Adjusting shear strain between [0001] and [1-100] to bring ScTlS2 (P6_3/mmc) to a target band gap

For ScTlS2 (P6_3/mmc) I look for the shear strain between [0001] and [1-100] that brings the band gap to 1.188 eV, give or take 0.003 eV, using r2SCAN in the unnamed code. I can only run the calculations at 0, +1.8, +3.6 and +5.4 %.

Run 1, at 0 %, gives 1.198 eV. Result of the first run too high, and that run used the extreme setting at its end of the range. So I can only move one way. +3.6 % gives 1.151 eV.

Since the target falls between 0 % and +3.6 %, the next run is at +1.8 %, which gives 1.190 eV. The result matches the target of 1.188 eV closely enough, so I end the search. By interpolation between runs, I put the exact crossing of 1.188 eV at about +1.89 %.